This page tracks a search among 16 crystals of space group P321. The goal is a band gap of 5.2 eV, give or take 0.2 eV. Candidates are calculated one by one with PBEsol in Quantum ESPRESSO. We already have mean nearest-neighbour distances for all candidates from earlier calculations. They are listed below.

| candidate | mean nearest-neighbour distance (Å) |
|---|---|
| Zr3Hf3O2 | 2.24 |
| Cs3Sb2Cl9 | 2.82 |
| NbVN2 | 1.99 |
| LiCu2F6 | 1.88 |
| NbMoN2 | 2.04 |
| SiGeO4 | 1.67 |
| Ba3TaGa3Si2O14 | 1.86 |
| TiNbN2 | 2.04 |
| CaH12I2O6 | 1.21 |
| Rb3Sb2Cl9 | 2.76 |
| Na2TeO3 | 2.07 |
| CaH12Br2O6 | 1.19 |
| Ba3NbGa3Si2O14 | 1.86 |
| CaH12Cl2O6 | 1.17 |
| Na2SeO3 | 1.94 |
| Zr3Nb3Hg2 | 2.74 |

We pick candidates using earlier results for crystals of space group P321. In that group, a larger mean nearest-neighbour distance mostly means a smaller band gap.

1. The first candidate is CaH12Br2O6. Its band gap comes out as 4.2 eV.
2. The result is below the target. The next candidate should have a smaller mean nearest-neighbour distance. We take CaH12Cl2O6, whose mean nearest-neighbour distance is 1.17 Å, and get 5.1 eV.

This crystal matches the target within the tolerance. The search is done.